**Finding the share of Ni replaced by Pd at which Co2Ni3Si10 (Immm) reaches a target formation energy**

Which share of Ni replaced by Pd gives Co2Ni3Si10 (Immm) a formation energy of -0.42 eV/atom, allowing 0.01 eV/atom? The answer comes from calculations with r2SCAN, run in VASP. Runs can only be done at 0, 33.3, 66.7 and 100 %. Nothing in between is available.

We start at 100 % and obtain -0.27 eV/atom. With the first run at an extreme setting giving too high a value, there was only one way to go, and 33.3 % was run next, giving -0.36 eV/atom. The value moved toward the target without reaching it. Going further, to 0 %, gives -0.42 eV/atom. This meets the tolerance, which ends the search after three runs.